## Search among crystals that contain oxygen for a given Debye temperature

Sought: which of 12 crystals that contain oxygen has a Debye temperature of 547 K, within 20 K. The Debye temperature is calculated with r2SCAN+rVV10 in the unnamed code, one candidate at a time. For guidance, the already known mean atomic mass of every candidate is tabulated below.

```
candidate	mean atomic mass (u)
HfGeSn2O8 (Pm)	51.4
ZnBe3O4 (I-42m)	19.6
NbAlO4 (Pbcn)	30.6
ZrGePb2O6 (Amm2)	67.4
Ca4As2O (I4/mmm)	46.6
MgCoO3 (R-3)	26.2
AlInCu2O4 (P-3m1)	41.6
SrBi2O6 (P-31m)	66.8
Ca2SnO4 (Pbam)	37.6
Ba2LaNbO6 (C2/m)	60.2
ZrTiPb2O6 (P4mm)	64.9
MgZnCd2O4 (Amm2)	47.3
```

Among crystals that contain oxygen, a higher mean atomic mass has mostly gone with a lower Debye temperature in earlier results. The choice is guided by this.

1. First candidate: Ba2LaNbO6. Result: 347 K.
2. To bring the result up, Ca4As2O is calculated next, with a lower mean atomic mass of 46.6 u. It gives 430 K.
3. A straight line through the last two results puts the target at a mean atomic mass of about 27.4 u. Of those left, MgCoO3 comes nearest (26.2 u) and gives 714 K.
4. Linear estimate: a mean atomic mass of about 38.2 u. Nearest remaining candidate: Ca2SnO4, at 37.6 u. Result: 548 K.

The crystal sought has been found.